Search among films with (11-20) faces for a target ionisation energy

This search covers 13 films with (11-20) faces. It looks for an ionisation energy of 5.3 eV, within 0.1 eV. Each run is an LDA calculation in GPAW for a single candidate. Before these calculations, all structures were relaxed with PBEsol. Input data: the band gap of each candidate, from earlier calculations.

| candidate | crystal structure | film | band gap (eV) |
|---|---|---|---|
| Zn2SeS(11-20) | R3m | 5.8 Å | 2.1 |
| Pb2SeS(11-20) | R-3m | 8.5 Å | 1.1 |
| MgCdS2(11-20) | P3m1 | 6.1 Å | 2.5 |
| In2CS(11-20) | R3m | 7.6 Å | 0.5 |
| Ga2AsP(11-20) | R3m | 7.8 Å | 1.0 |
| AlInSbAs(11-20) | P3m1 | 8.6 Å | 1.1 |
| Al2TeC(11-20) | R3m | 5.4 Å | 0.1 |
| ZnTe(11-20) | wurtzite | 10.7 Å | 1.8 |
| GaInSbP(11-20) | P3m1 | 4.2 Å | 1.3 |
| TiSiC2(11-20) | P3m1 | 6.5 Å | 0.8 |
| Mg2BrCl3(11-20) | P-6m2 | 10.8 Å | 2.5 |
| Al2InAsP2(11-20) | P3m1 | 4.0 Å | 2.0 |
| LiInTe2(11-20) | P3m1 | 4.5 Å | 2.0 |

Guide for the search: earlier results for films with (11-20) faces. In these, the ionisation energy is mostly higher where the band gap is larger.

ZnTe(11-20) is calculated first. It gives 5.5 eV.

The value lies above the target. So the next candidate should have a smaller band gap. GaInSbP(11-20) is chosen, at 1.3 eV. Its result is 5.3 eV.

This is the crystal looked for. The search concludes.